The aim is a density of states near the Fermi level of 0.346 states/eV per atom for NaCu4S4 (P-3m1), with a tolerance of 0.006 states/eV per atom. The required share of S replaced by O is located by a series of PBE calculations in VASP. The settings considered here are restricted to 0, 25, 50 and 75 %.

A first calculation at 75 % gives 0.373 states/eV per atom. The first calculation used the setting at one end of the range and gave a value above the target. The search was accordingly restricted to the remaining side, where 25 % yielded 0.291 states/eV per atom. From a straight line through the two most recent results, the target is expected at about 59 %. The run is made at 50 %, the nearest available setting, and gives 0.344 states/eV per atom. The result is therefore sufficiently close to the target of 0.346 states/eV per atom, and no further runs were needed.